**Setting the ionisation energy of Zn2BeSe2S (P3m1): a search over thickness of a film with (11-20) faces**

At which thickness of a film with (11-20) faces does the ionisation energy of Zn2BeSe2S (P3m1) reach 6.03 eV, within 0.02 eV? This is answered with r2SCAN+D4 calculations in the unnamed code. Structures: relaxed with r2SCAN prior to these calculations. The available settings are limited to 3.8, 5.7, 7.6 and 9.5 Å.

The first run, at 5.7 Å, gives 6.17 eV. Since the value is too high and a single run gives no direction, the next run is at 3.8 Å. Result: 6.43 eV.

The value moved away from the target, so the next run is on the other side, at 7.6 Å. It gives 6.15 eV. The value moved toward the target without reaching it, so the next run goes further, to 9.5 Å. It gives 6.03 eV. The result lies within tolerance. Total: four runs.